The target is an effective hole mass of 0.681 mₑ, with a tolerance of 0.020 mₑ. There are 15 crystals of three elements to choose from. We calculate them one at a time, with WC in FLEUR. Keep in mind how the structures were prepared. They were relaxed earlier with r2SCAN.

Earlier calculations give the band gap of each candidate. The table below lists these values.

```
candidate         structure  band gap (eV)
Sc2AlN3                Immm           0.41
Sr2CaTe3              P-3m1           1.61
YGaN2                  R-3m           1.43
MgAl2C2               P-3m1           1.69
ScInS2                 R-3m           0.35
Ba2AuP              Heusler           0.58
HfInAu         half-Heusler           0.36
ScH2F                P4/mmm           2.06
KGeI3      cubic perovskite           0.38
AlIn2N3                Immm           0.90
Ca2AuP              Heusler           0.31
K3TeF                 Pm-3m           2.41
K3I2Cl                P-3m1           3.79
ZrSnO3                 P4mm           1.28
Sr2CaSe3              P-3m1           2.06
```

The band gap is a good guide here. For crystals of three elements, earlier results show that a larger band gap mostly means a larger effective hole mass. We choose candidates with this in mind.

The search starts at MgAl2C2. There the effective hole mass is 0.622 mₑ.

This falls short of the target. Next we look for a larger band gap. We take ScH2F, whose band gap is 2.06 eV. It yields 0.643 mₑ.

By a straight line through the last two points, the target lies near 2.73 eV in band gap. K3TeF (2.41 eV) is nearest and gives 0.674 mₑ.

This crystal is the one we wanted. The search ends after three runs.